**Finding a crystal with a wanted elastic constant C11 among crystals of space group P4/mmm that contain aluminium**

The question was which of 15 crystals of space group P4/mmm that contain aluminium has an elastic constant C11 of 194.05 GPa, within 10.00 GPa. The elastic constant C11 had to be calculated with r2SCAN in the unnamed code for one candidate at a time.

For each candidate, the volume per atom has been calculated previously and is given in the following table.

\begin{tabular}{lr}
\hline
candidate & volume per atom (Å³) \\
\hline
NbAl & 16.7 \\
Al2NiRh & 12.5 \\
Ba2NbAlO6 & 12.9 \\
GaAlN2 & 8.8 \\
TiAlCo2 & 12.3 \\
V2AlFe3 & 11.6 \\
TiAl2Ag & 16.1 \\
LaYAl2O6 & 10.4 \\
NbAl2Ir & 15.2 \\
TaAl2Ru3 & 14.2 \\
Nb3Al5 & 16.3 \\
YAlN2 & 12.1 \\
TiAlMo2 & 15.7 \\
Sc2AlCo & 17.7 \\
Y2Sc5AlN8 & 11.9 \\
\hline
\end{tabular}

The search was guided by a trend seen in earlier results for crystals of space group P4/mmm that contain aluminium, namely that a larger volume per atom mostly comes with a lower elastic constant C11. The first calculation, for V2AlFe3, gave 383.47 GPa. That is too high, so I took a crystal with a larger volume per atom next: Nb3Al5, with a volume per atom of 16.3 Å³. It gave 190.80 GPa. This crystal is therefore the one sought, found after two runs.